**Steering the longitudinal speed of sound of Ge (P6_3/mmc) with the pressure**

This search looks for the pressure that gives Ge (P6_3/mmc) a longitudinal speed of sound of 4.90 km/s, within 0.02 km/s. Each run is a calculation with PBEsol in VASP. Runs were possible at a fixed set of values, namely 0, 1.5, 3 and 6 GPa.

We start at 6 GPa. The result is 5.33 km/s. Starting at one end of the range gave a value above the target. The search can now only go in one direction. It continues with 1.5 GPa. The result there is 5.03 km/s. Following a straight line through the last two points leads to about −0.4 GPa. The nearest setting on offer is 0 GPa, and it yields 4.90 km/s. That is within the tolerance, so the search ends here.